At which biaxial strain in the (001) plane does the minimum direct gap of Sc2ZnO4 (spinel) reach 3.694 eV, within 0.001 eV? This is determined by calculations with r2SCAN+D3(BJ) in the unnamed code. No settings other than -2, -1, 0, +1 and +2 % were considered in the calculations.

The search is started at +1 %, where 3.649 eV is obtained. The result lies below the target. To find the direction, a second run is performed at 0 %, which yields 3.689 eV.

Since the target was approached but not reached, the setting is moved further, to −1 %. This gives 3.694 eV. The deviation from the target is within the tolerance. The search was therefore closed.